At which biaxial strain in the (001) plane does the minimum direct gap of MgSO4 (Cmcm) reach 5.78 eV, within 0.01 eV? This is answered with PBEsol calculations in VASP. The available settings are limited to -1.5, -1, -0.5 and 0 %.

Starting at 0 %, the calculation gives 5.69 eV. The first run used the setting at one end of the range, and its value came out too low. That leaves only the settings on one side, so -0.5 % is tried next. It gives 5.72 eV. By a linear estimate the target lies at about -1.50 %. The next run is at the nearest available setting, -1.5 %: 5.78 eV. The result lies within tolerance. Total: three runs.

All runs described above are listed below in the order performed.

```
strain (%),minimum direct gap (eV)
0,5.69
-0.5,5.72
-1.5,5.78
```